I look among 11 crystals of four elements for one with a maximum zone-centre phonon frequency without LO shift of 175 cm⁻¹, to within 20 cm⁻¹. Each candidate is calculated in turn with PET-OMAD-S in UPET.

From earlier calculations I already have the mean nearest-neighbour distance of each candidate:

| candidate | mean nearest-neighbour distance (Å) |
|---|---|
| Al2B6AsP7 (P3m1) | 2.033 |
| InCu6AuS4 (R-3) | 2.408 |
| Ga3In2Sb2As3 (Imm2) | 2.567 |
| Ti3VSi3Ge (Pm) | 2.547 |
| Ba2CuBrO2 (R-3m) | 2.317 |
| SnPb2SeS2 (I4/mmm) | 2.924 |
| Mg2Zn2Te3Se (R3m) | 2.616 |
| VW3Si6Ge2 (C2/m) | 2.587 |
| Ta2VMoC2 (P3m1) | 2.113 |
| TiTa2WSi4 (Pmm2) | 2.612 |
| AlInAsP (R3m) | 2.472 |

For crystals of four elements, earlier results suggest that the maximum zone-centre phonon frequency without LO shift is mostly lower where the mean nearest-neighbour distance is larger. I pick candidates on that basis.

Run 1 is Ti3VSi3Ge, giving 405 cm⁻¹. Too high, so next a crystal with a larger mean nearest-neighbour distance: SnPb2SeS2, at 2.924 Å. It gives 171 cm⁻¹. This is the crystal sought. Search finished after two runs.